The task is to find, among 13 films that contain palladium, one with a maximum atomic spin moment of 0.80 μB to within 0.10 μB. I run PBEsol in VASP for one candidate after another.

The table gives the density of states near the Fermi level of each candidate, taken from earlier calculations.

| candidate | crystal structure | film | DOS within 0.2 eV of the Fermi level (states/eV per atom) |
|---|---|---|---|
| MnFePdSi(110) | F-43m | 8.2 Å | 0.72 |
| Fe2Pd3Te5(11-20) | – | 10 Å, Fe at the surface | 0.78 |
| Ni4Pd(10-11) | R-3m | 6.6 Å | 1.68 |
| Co3PdRu3Si3Ge2(100) | – | 14 Å, Pd at the surface | 0.79 |
| MnCoNiPd(110) | – | 8 Å, Co at the surface | 1.13 |
| FeNi4Pd2(100) | C2/m | 4.2 Å | 1.59 |
| Mn2Ni3Pd3(111) | – | 8 Å, Pd at the surface | 1.12 |
| CoPd(11-20) | WC type | 5.3 Å | 1.39 |
| NiPd(11-20) | R-3m | 5.3 Å | 1.76 |
| Co3Ag2Pd(11-20) | – | 8 Å, Pd at the surface | 1.12 |
| Mn2CoPd(110) | P4/mmm | 6.2 Å | 0.97 |
| Co3Pd2(110) | I4/mmm | 3.7 Å | 1.28 |
| MnPdTe2(10-10) | P-3m1 | 10.7 Å | 0.54 |

For films that contain palladium, earlier results link a higher density of states near the Fermi level to a lower value of maximum atomic spin moment in most cases. I pick candidates with this in mind.

I start with Mn2CoPd(110), which gives 3.69 μB.

That is too high, so I take a crystal with a higher density of states near the Fermi level next: Ni4Pd(10-11), whose density of states near the Fermi level is 1.68 states/eV per atom. It gives 0.81 μB.

That matches the target of 0.80 μB within the tolerance, and I stop after two runs.